## Tuning the volume per atom of KSrCO3F (P-6m2) through the biaxial strain in the (0001) plane

The volume per atom of KSrCO3F (P-6m2) should come to 16.415 Å³, within 0.050 Å³. I searched for the biaxial strain in the (0001) plane that does this, using PBEsol in SIESTA. We can only run it at -2, -1, 0, +1 and +2 %.

I began with a run at 0 %. It came out at 15.845 Å³.

The value is too low. From physics, stretching a crystal usually gives it more volume. So the next run uses +2 %. The result is 16.380 Å³. So +2 % does it, with 16.380 Å³. In total I needed two runs.